### Finding the strain along [110] under uniaxial stress that sets the volume per atom of Ga2FeCo (P4/mmm)

Question: at which strain along [110] under uniaxial stress does the volume per atom of Ga2FeCo (P4/mmm) reach 11.45 Å³, within 0.01 Å³? We answer this with PBEsol calculations in VASP. Only the settings -3.6, -2.4, -1.2 and 0 % are available for runs.

Run 1 is at −2.4 % and gives 11.40 Å³. The search stands at a value that is too low. It is known that stretching a crystal usually gives it more volume. Following that, the next setting is 0 %. It gives 11.51 Å³.

A straight line through the last two runs reaches the target at about −1.3 %. The nearest available setting is −1.2 %, which gives 11.45 Å³. The result falls within the tolerance. The search is done, with three runs in total.